Finding the share of As replaced by Sb that gives Ga2In3As2P3 (Cm) a chosen density

This section searches for the share of As replaced by Sb that gives Ga2In3As2P3 (Cm) a density of 4.716 g/cm³, within 0.007 g/cm³, using PBE in CP2K. In this workflow the setting can take the values 0, 25, 50 and 100 % and nothing in between.

The search begins with a run at 0 %, which gives 4.703 g/cm³.
Since the first run already sat at one end of the range and fell short, the search can only continue in one direction. The next run uses 50 % and returns 4.783 g/cm³.
The target lies between the results at 0 % and 50 %, so the next run is at 25 %, between the two. It gives 4.740 g/cm³.
The workflow stops here and reports that no setting reaches the target. The target of 4.716 g/cm³ lies between the results of the adjacent settings 0 % and 25 %, and neither is within the tolerance. Of the two, 0 % is closer, giving 4.703 g/cm³. A linear estimate between them suggests about 9 %.